Among 12 crystals that contain rubidium, one is sought whose band gap equals 1.664 eV, to within 0.100 eV. Candidates are calculated one after another with PBE, using GPAW 26.7.0. Prior to these calculations, the structures were relaxed with PBEsol.

The following table lists the candidates together with their mean atomic mass, which is already known.

| candidate | structure | mean atomic mass (u) |
|---|---|---|
| Rb2Zr2O5 | P4/mmm | 48 |
| RbInBrCl | P4mm | 79 |
| RbKTa2O6 | C2/m | 58 |
| Rb2PdBr4 | P4/mmm | 85 |
| Rb2SeBr6 | Fm-3m | 81 |
| RbHSO4 | P2_1/c | 26 |
| RbLaCuO3 | Imm2 | 56 |
| RbLiTa2O6 | R32 | 55 |
| CsRbSI3Br3 | R3m | 97 |
| RbAuIBr2 | P-1 | 114 |
| Rb4PdPtC4 | C2/m | 69 |
| CsRbPb2Br6 | P4/mmm | 111 |

In crystals that contain rubidium, a higher mean atomic mass has usually been associated with a smaller band gap. This observation, limited to crystals that contain rubidium, guides the order in which candidates are examined.

For RbInBrCl, the first candidate, the band gap is found to be 2.544 eV. The value lies above the target. The next candidate is therefore CsRbSI3Br3, with a higher mean atomic mass of 97 u, and its calculation yields 0.680 eV. According to a straight line through the two most recent results, the target corresponds to a mean atomic mass of about 87 u. The candidate closest to this value is Rb2PdBr4, with 85 u, and it produces 1.256 eV. The last two results, taken along a straight line, suggest a mean atomic mass near 76 u. Among those not yet calculated, Rb2SeBr6 comes closest at 81 u. Its result is 1.639 eV. This crystal thus satisfies the condition of the search, which ends here.